This memo tracks a search: for CdSe (wurtzite), what isotropic strain brings the volume per atom to 30.70 Å³ within 0.10 Å³? Each run uses PBEsol in the unnamed plane-wave code. Keep in mind that the calculations can only be done at 0, +0.6, +1.2, +1.8, +2.4 and +3 %.

Starting point: 0 %, which gives 28.13 Å³. So far the result is too low. We know that a stretched lattice has more volume per atom, so that points to +1.8 % as the next setting. It gives 29.68 Å³.

A linear estimate from the last two points puts the target near +2.98 %, so we run the closest setting, +3 %, and get 30.74 Å³. Good enough: it is inside the tolerance band around 30.70 Å³, so no further runs are needed.